**Screening of crystals of three elements for a target transverse speed of sound**

To identify a crystal with a transverse speed of sound of 4.474 km/s (tolerance 0.100 km/s) among 16 crystals of three elements, PBE calculations were run in the unnamed code for one candidate at a time. The table below lists the mean atomic mass, known in advance for each candidate.

| candidate | structure | mean atomic mass (u) |
|---|---|---|
| GaAlP2 | Pmn2_1 | 39.66 |
| GaAlAs2 | R3m | 61.64 |
| Cd2SnSe3 | P-3m1 | 96.74 |
| ZnAl2Se4 | I-4 | 62.18 |
| W3MoO12 | Im-3m | 52.47 |
| WMo2O9 | Cmmm | 43.31 |
| BaHfS3 | cubic perovskite | 82.40 |
| Hg6TeSe5 | P3m1 | 143.83 |
| TiAl2Pt | Heusler | 74.23 |
| ZnCdO2 | P-4m2 | 52.45 |
| ScAlN2 | R-3m | 24.99 |
| CrW2O9 | Cmmm | 46.97 |
| In2PN | P3m1 | 68.66 |
| Al4CuIr | R-3m | 60.62 |
| BaClF | P4/nmm | 63.93 |
| TiWSi2 | P-6m2 | 71.97 |

Earlier results for crystals of three elements had shown a tendency for those with a higher mean atomic mass to have a lower transverse speed of sound, and the search made use of this.

1. A first calculation for TiWSi2 yielded a transverse speed of sound of 3.200 km/s.
2. The value was below the target. A crystal with a lower mean atomic mass, WMo2O9 at 43.31 u, was calculated next and yielded 4.733 km/s.
3. A linear estimate from the two most recent results put the target near a mean atomic mass of 48.15 u. The closest remaining candidate was CrW2O9, with 46.97 u, which yielded 4.468 km/s.

This matched the target of 4.474 km/s within the tolerance, so this crystal was the one being looked for.